In this example we search 14 elemental crystals for one with a product of resistivity and mean free path of 5.947 ×10⁻¹⁶ Ω m², within 0.200 ×10⁻¹⁶ Ω m². Each candidate's product of resistivity and mean free path is calculated in turn with WC in FLEUR. These calculations start from crystal structures that had been relaxed with another method, namely PBEsol.

From earlier calculations we already know the Fermi velocity of each candidate:

```
candidate  structure  mean Fermi velocity (×10⁵ m/s)
Tl               fcc                           11.03
Au            I4/mmm                           13.44
Os               hcp                            7.99
V                bcc                            4.09
Tc               hcp                            5.20
Li               hcp                            7.70
Tl               bcc                           12.87
Rh               fcc                            6.25
Mo               bcc                            8.10
Zn               hcp                           14.61
Li               fcc                            7.99
In            I4/mmm                           15.21
Tl               hcp                           11.63
Cr               bcc                            5.45
```

In earlier results for elemental crystals, the Fermi velocity and the product of resistivity and mean free path mostly rise together, with a higher Fermi velocity going with a larger product of resistivity and mean free path. This tells us which candidate to pick. We start with Os, whose product of resistivity and mean free path comes out as 5.488 ×10⁻¹⁶ Ω m². We are below the target, so we go to Tl (fcc), whose Fermi velocity is higher at 11.03 ×10⁵ m/s. This gives 7.880 ×10⁻¹⁶ Ω m². A straight line through the last two results puts the target at a Fermi velocity of about 8.57 ×10⁵ m/s. Of the crystals left, Mo comes nearest, with 8.10 ×10⁵ m/s, and it gives 5.827 ×10⁻¹⁶ Ω m². That is close enough to the target of 5.947 ×10⁻¹⁶ Ω m², so the search ends with this crystal.